**Volume per atom of WS2 (R3m) as a function of strain along [0001] under uniaxial stress**

This search determines the strain along [0001] under uniaxial stress that gives WS2 (R3m) a volume per atom of 17.178 Å³ within 0.030 Å³. Each run is an LDA calculation in SIESTA. The available settings are limited to -1, 0, +1 and +2 %.

At +2 %, the first calculation gives 17.247 Å³. The next run uses 0 % and gives 16.942 Å³. It was chosen because the value so far is too high and stretching a crystal usually gives it more volume.

With the target bracketed by 0 % and +2 %, the next setting is +1 %. The result is 17.092 Å³. None of the available settings reaches 17.178 Å³ within the tolerance. The target lies between the results of the adjacent settings +1 % and +2 %, and +2 % is the closer of the two at 17.247 Å³. Linear interpolation gives an estimate of about +1.6 %.